# Finding the pressure that gives Si5SnC4 (R3m) a chosen volume per atom

Task: find the pressure that brings the volume per atom of Si5SnC4 (R3m) to 13.88 Å³. The result may deviate by 0.10 Å³. We compute with GFN1-xTB in tblite. The available settings are 0, 5, 10, 15 and 20 GPa. No others can be used.

The search begins at 10 GPa. This gives 13.38 Å³.

The value so far is too low. We know that pressure lowers the volume per atom. The next setting is therefore 5 GPa. It gives 13.86 Å³.

That lies within the tolerance. The search took two runs.